Finding the biaxial strain in the (001) plane that gives MgO (rock salt) a chosen volume per atom

The aim here is a volume per atom of 8.96 Å³ for MgO (rock salt), to within 0.02 Å³, by adjusting the biaxial strain in the (001) plane. Each trial is a calculation with PBEsol+D3(BJ) in GPAW. It helps to keep in mind that the calculations cover just -1.6, -0.8, 0, +0.8 and +1.6 %, and nothing beyond these settings.

Starting at −0.8 %, the calculation returns 9.02 Å³. It is known that stretching a crystal usually gives it more volume. Because the result obtained so far is too high, the next run uses −1.6 %, and it yields 8.92 Å³. The search ends without a match. Between −1.6 % and −0.8 %, which sit next to each other among the available settings, the result passes through 8.96 Å³, but neither run lands close enough. Of the two, −1.6 % comes nearest, at 8.92 Å³. Interpolating in a straight line suggests the target would be reached at about −1.28 %.